This record addresses the following question: at which strain along the line at right angles to a shortest lattice vector under uniaxial stress does the mean nearest-neighbour distance of TaMoSe4 (single layer) reach 2.5574 Å, within 0.0006 Å? The answer is determined by calculations with r2SCAN in GPAW 26.7.0. Results exist for the settings -2, -1, 0, +1 and +2 % only. Intermediate settings were not computed.

At +2 %, the initial calculation yields 2.5622 Å. As stretching a crystal usually moves its atoms apart, and the value obtained so far was too high, the search continued with 0 %. The result was 2.5563 Å.

With the target enclosed by the runs at 0 % and +2 %, the next calculation is at +1 %, which gives 2.5592 Å. Between the adjacent settings 0 % and +1 % the result passes 2.5574 Å, but neither setting gives a value within the tolerance. The best available is 0 %, which gives 2.5563 Å. Interpolating linearly between the two suggests that the target would be reached near +0.4 %.